# Search for the biaxial strain in the (0001) plane that sets the band gap of Al2O3 (R-3c)

For Al2O3 (R-3c), the biaxial strain in the (0001) plane is sought at which the band gap equals 9.817 eV to within 0.030 eV. Each run uses GLLB-SC in GPAW. The structures used here had been relaxed with PBE in a previous step. The available settings are limited to -3.6, -2.4, -1.2 and 0 %.

We start at 0 %, which gives 9.302 eV. The value from the first run, at the end of the range, is too low. The search therefore continues on the one remaining side with -1.2 %, which yields 9.611 eV. Drawing a straight line through the last two results gives about -2.0 % for the target. We use -2.4 %, the nearest available setting, and obtain 9.807 eV. At -2.4 % the value is 9.807 eV, which meets the target of 9.817 eV. The search took three runs.